Crystals of space group I4/mmm: screening for a target density

This entry records a search among 11 crystals of space group I4/mmm for one with a density of 14.73 g/cm³, to within 0.40 g/cm³. Candidates are calculated one after another using PBEsol in Quantum ESPRESSO. The candidates and their known values of the mean atomic mass are listed below.

```
candidate   mean atomic mass (u)
Ta2O5                         63
Ca2SnO4                       38
ScAu2                        146
LaMn2Si2                      61
CaRh2P2                       62
GaO                           43
Pt2Sn                        170
La2AuO4                       77
Hf2Nb2CrN5                    66
SrCaBi                       112
K2ZnCl2F2                     36
```

In earlier work on crystals of space group I4/mmm, crystals with a higher mean atomic mass have mostly shown a higher density. The next candidate is chosen with this in mind.

Starting with LaMn2Si2, the result was 6.14 g/cm³. As the value is too low, the search moved to a higher mean atomic mass, choosing Pt2Sn (170 u). The calculation gave 14.85 g/cm³. This identifies the crystal in question, and no further candidates were examined.